The target was a volume per atom of 26.811 Å³ for CdHg3S4 (P-43m), with a tolerance of 0.300 Å³, and the setting to find was the share of Hg replaced by Zn. All runs used PBE in VASP 6.6.1. Only the settings 0, 33.3, 66.7 and 100 % were available for runs, so I could not check anything in between.

Starting at 33.3 %, I got 24.895 Å³. Too low, and one point was not enough to know the direction. A second run at 66.7 % gave 23.154 Å³. The result moved the wrong way, so the next setting was 0 %, on the opposite side. It gave 26.797 Å³. That matched the target of 26.811 Å³ within the tolerance, so I stopped.